Our aim is a crystal with a Debye temperature of 201 K, within 10 K, among 9 crystals of space group P-1. We calculate candidates one after the other with PET-OMAD-S in UPET 0.3.1.

Earlier calculations provide the mean nearest-neighbour distance of each candidate, listed below.

| candidate | mean nearest-neighbour distance (Å) |
|---|---|
| V4AgBiO12 | 1.771 |
| MgWH2O5 | 1.544 |
| Na2Co4CuAgO8 | 1.971 |
| TaVS5 | 2.269 |
| TaVSe5 | 2.441 |
| Sc2Al3GaN6 | 2.058 |
| ScV2GaO8 | 1.803 |
| La3SiI5 | 2.991 |
| RuAs4 | 2.431 |

The choice follows a trend from earlier results for crystals of space group P-1: where the mean nearest-neighbour distance is larger, the Debye temperature is mostly lower.

The search begins with RuAs4. Its Debye temperature is 394 K. To bring the value down, we take La3SiI5, a crystal with a larger mean nearest-neighbour distance of 2.991 Å. The result is 99 K. The last value lies below the target, so the next candidate needs a smaller mean nearest-neighbour distance. We choose TaVSe5 (2.441 Å), which gives 273 K. The search ends without a match. The results so far and the rule that guides the search place the wanted crystal at a mean nearest-neighbour distance between 2.441 Å and 2.991 Å, but none of the untried candidates falls in that range. The closest result is that of TaVSe5, at 273 K.